### Setting the mean nearest-neighbour distance of Sc5In2N7 (R-3m) by way of the biaxial strain in the (0001) plane

The question is at what biaxial strain in the (0001) plane the mean nearest-neighbour distance of Sc5In2N7 (R-3m) equals 2.2795 Å, give or take 0.0010 Å. Each run is a PET-OMat-S calculation in UPET. Calculations can be done at 0, +0.75, +1.5 and +2.25 % and at no other setting.

We start at 0 % and get 2.2716 Å. So far the result is too low. We know that stretching a crystal usually moves its atoms apart. That points to +1.5 %, which gives 2.2888 Å.

A straight line through the last two runs reaches the target at about +0.69 %. The nearest available setting is +0.75 %, which gives 2.2802 Å. With 2.2802 Å at +0.75 %, the target is met after three runs.

Below is a summary of the runs, in the sequence they were carried out.

```
strain (%),mean nearest-neighbour distance (Å)
0,2.2716
1.5,2.2888
0.75,2.2802
```